For ZrTiSi4 (Amm2), we looked for the pressure at which the volume per atom was 14.69 Å³, give or take 0.06 Å³. We ran PBEsol in VASP at one setting after another. We restricted ourselves to 0, 4, 8 and 12 GPa, because no calculations could be carried out at any other setting.

We began with a run at 0 GPa, which gave 15.14 Å³.

We were too high at this stage. Since pressure lowers the volume per atom, we moved to 4 GPa, on the side that should correct this. That run gave 14.72 Å³.

That result fell within the tolerance of the target, and we ended the search after two runs.